Searching among crystals of space group R-3 for a target minimum optical phonon frequency

To find the crystal among 15 crystals of space group R-3 whose minimum optical phonon frequency is 74.89 cm⁻¹, within 7.00 cm⁻¹, the candidates were calculated one by one with the unnamed plane-wave code at the r2SCAN level.

The table below gives the mean nearest-neighbour distance for each candidate, taken from earlier calculations.

| candidate | mean nearest-neighbour distance (Å) |
|---|---|
| NaNbO3 | 1.98 |
| WTeO6 | 1.90 |
| PdSnH6 | 1.71 |
| MgHfO3 | 2.03 |
| CdSiO3 | 1.86 |
| MgSnB2O6 | 1.52 |
| PdSnBr6 | 2.61 |
| LiNbO3 | 1.94 |
| ZnGeO3 | 1.90 |
| C | 1.49 |
| LiAuF6 | 1.92 |
| TeSeO6 | 1.81 |
| Ba2SrRuO6 | 2.13 |
| Ga2S3 | 2.42 |
| LiAsO3 | 1.85 |

Previous results for crystals of space group R-3 reveal a tendency for a larger mean nearest-neighbour distance to accompany a lower minimum optical phonon frequency, and the candidates were chosen with this in mind.

The first calculation was done for C, and the result is 730.36 cm⁻¹.

As this is too high, a crystal with a larger mean nearest-neighbour distance was needed, so PdSnBr6 (mean nearest-neighbour distance of 2.61 Å) came next and gave 49.35 cm⁻¹.

Because the last result is too low, Ga2S3 was taken next, as its mean nearest-neighbour distance of 2.42 Å is smaller, and the calculation gives 75.94 cm⁻¹.

Since this result lies within the tolerance, this crystal is the one being looked for, and the search was complete after three runs.